Which pressure gives ZrWO5 (I4mm) a mean nearest-neighbour distance of 1.8581 Å, within 0.0010 Å? Calculations with PBEsol in VASP 6.6.1 will tell us. Here the choice is fixed in advance: a run is possible at 0, 1.5, 3, 4.5 and 6 GPa and at no other setting.

We start at 0 GPa and get 1.8724 Å. So far the result is too high. We know that pressure usually brings the atoms closer together. That points us to 3 GPa, which comes out at 1.8605 Å. Since the step was in the right direction but too small, 4.5 GPa is next, and it gives 1.8550 Å. So the search ends without a hit. 3 GPa and 4.5 GPa are neighbours, and 1.8581 Å falls between their results, but neither is within the tolerance. The closer one is 3 GPa, at 1.8605 Å. A straight line between the two reaches 1.8581 Å at about 3.7 GPa.